For GaAlN2 (Pmn2_1), which thickness of a film with (100) faces brings the electron affinity to 3.63 eV? We accept a result within 0.01 eV. Calculations are done with PBE, using GPAW. Runs are possible only at 4.8, 6.3, 7.9 and 9.5 Å.

We start at 9.5 Å. The result is 3.56 eV.

As the first run was made at an end of the range and fell short, there is just one direction left to explore. Trying 7.9 Å gives 3.63 eV.

The target of 3.63 eV is met at 7.9 Å, with 3.63 eV.